## Finding a crystal with a chosen minimum direct gap among crystals of space group R3m that contain antimony

Which of these 8 crystals of space group R3m that contain antimony has a minimum direct gap of 0.188 eV, within 0.040 eV? We calculate the minimum direct gap with mBJ in VASP 6.6.1, one candidate at a time. The structures used here had already been relaxed with another method, PBEsol. To guide the search we use the mean atomic mass, already known for each candidate and listed below.

| candidate | mean atomic mass (u) |
|---|---|
| CuSbS2 | 62.36 |
| GaInSb2 | 107.02 |
| GaAlSb2 | 85.06 |
| B2SbAs | 54.58 |
| InAlSb2 | 96.33 |
| Al4SbAs3 | 56.81 |
| Al8Sb3AsP4 | 48.75 |
| Li4CuAuSb2 | 66.47 |

Earlier results for crystals of space group R3m that contain antimony show that those with a higher mean atomic mass mostly have a smaller minimum direct gap. We use this to guide the choice.

We start with InAlSb2. Its minimum direct gap is 1.150 eV.

The result is above the target, so the next candidate should have a higher mean atomic mass. We take GaInSb2, whose mean atomic mass is 107.02 u, and get 0.189 eV.

This result agrees with 0.188 eV within the tolerance, and the search ends with this crystal after two runs.